Using VASP 6.6.1 with PBEsol, we go through 11 crystals of space group Cc that contain nitrogen, one at a time, to find a band gap of 2.77 eV within 0.10 eV.

Below, each candidate is listed with its mean atomic mass, which we already know.

<table>
<tr><th>candidate</th><th>mean atomic mass (u)</th></tr>
<tr><td>RuWN2</td><td>78.2</td></tr>
<tr><td>Zn3GaBN4</td><td>37.0</td></tr>
<tr><td>ZrSi3Ge2N8</td><td>30.9</td></tr>
<tr><td>Ga3As2N</td><td>62.2</td></tr>
<tr><td>AlIn2N3</td><td>49.8</td></tr>
<tr><td>TiGeN2O</td><td>32.9</td></tr>
<tr><td>Ga3P2N</td><td>47.5</td></tr>
<tr><td>HfSi2N4</td><td>41.5</td></tr>
<tr><td>SiGeSnN4</td><td>39.4</td></tr>
<tr><td>Ga3AlN4</td><td>36.5</td></tr>
<tr><td>AlGaSbN3</td><td>43.4</td></tr>
</table>

In earlier results for crystals of space group Cc that contain nitrogen, mean atomic mass and band gap mostly move in opposite directions: a higher mean atomic mass tends to mean a smaller band gap.

First up is Ga3P2N. Its band gap is 1.07 eV.

We need to go up, so we try a lower mean atomic mass: ZrSi3Ge2N8 at 30.9 u, which gives 2.91 eV.

A straight line through the last two results puts the target at a mean atomic mass of about 32.2 u. Of the crystals left, TiGeN2O comes nearest, at 32.9 u, and gives 2.58 eV.

This search ends without a hit. The guiding rule, together with the three runs made, suggests a mean atomic mass somewhere from 30.9 u to 32.9 u, yet every candidate left to try sits outside that range. The nearest value came from ZrSi3Ge2N8, at 2.91 eV.